To find the biaxial strain in the (010) plane that brings the density of Nb2W3C2N3 (Pm) to 12.41 g/cm³ within 0.03 g/cm³, a series of LDA calculations was run in VASP 6.6.1. Calculations are, however, available only at 0, +1, +2 and +3 %, so the answer must be drawn from these settings alone.

A first calculation at 0 % produces 12.99 g/cm³. It is known that stretching a crystal usually lowers its density. As the result obtained so far is too high, the search moves accordingly to +2 %, where the value is 12.59 g/cm³. On a linear estimate, the target should be met at approximately +2.9 %. The closest setting on offer is +3 %, and there the result is 12.39 g/cm³. As this is within the tolerance of the target, the search is complete, having required three runs in all.